**Which strain along [100] under uniaxial stress gives Ge4TeSe2S (Pm) the transverse strain I want**

At which strain along [100] under uniaxial stress does the transverse strain of Ge4TeSe2S (Pm) reach 0.7 %, within 0.1 %? I answered this with rev-vdW-DF2 calculations in VASP 6.6.1. I have -2, -1, +1 and +2 % to choose from when setting up runs, and nothing in between.

The first run, at -1 %, gives 0.3 %. The result so far is too low. Since a crystal that is stretched in one direction usually shrinks across it, I moved to -2 %, which gives 0.7 %. This lies within the tolerance, which ends the search after two runs.